Search over pressure for a target minimum direct gap in InI (Cmcm)

For InI (Cmcm), we searched for the pressure at which the minimum direct gap equals 1.119 eV to within 0.040 eV, using r2SCAN as implemented in GPAW 26.7.0. The setting can take only the values 0, 1.5, 3 and 6 GPa, and no other values were available for the calculations.

We started at 0 GPa, which gives 1.574 eV. Because the first run was made at an extreme setting and its value came out too high, the search can move in one direction only. With 1.5 GPa, the result is 1.295 eV. Fitting a straight line to the last two points gives an estimate of about 2.4 GPa. The next run is at the nearest available setting, 3 GPa, and gives 1.112 eV. This is within the tolerance, so the search is complete.